We searched 8 crystals of two elements for a crystal whose mean nearest-neighbour distance equals 2.48 Å to within 0.02 Å, calculating one candidate at a time with PBEsol in VASP.

The search was guided by the known mean atomic mass of each candidate, given in the table below.

\begin{tabular}{lrr}
\hline
candidate & structure & mean atomic mass (u) \\
\hline
InC & P6\_3/mmc & 63.42 \\
Ir3Ru & Imm2 & 169.43 \\
CoRu & Pmm2 & 80.00 \\
Cd7Pt3 & Im-3m & 137.21 \\
ZnP2 & I4\_122 & 42.44 \\
VSi2 & P6\_222 & 35.70 \\
TaAg3 & P4/mmm & 126.14 \\
LiLa & P4/mmm & 72.92 \\
\hline
\end{tabular}

Earlier results for crystals of two elements showed that those with a higher mean atomic mass mostly had a larger mean nearest-neighbour distance. This guided the choice of candidates.

For Ir3Ru, the first crystal calculated, the result was 2.68 Å.

As the last result was too high, the search moved to a lower mean atomic mass and took TaAg3 (126.14 u), giving 2.77 Å.

The result of TaAg3 did not follow the expected trend and moved away from the target. This indicated that the mean atomic mass did not account for everything, and the search proceeded. Since the value exceeded the target, the next candidate had a lower mean atomic mass. This was CoRu (80.00 u), which gave 2.48 Å.

This matched the target of 2.48 Å within the tolerance, so this crystal was the one being looked for.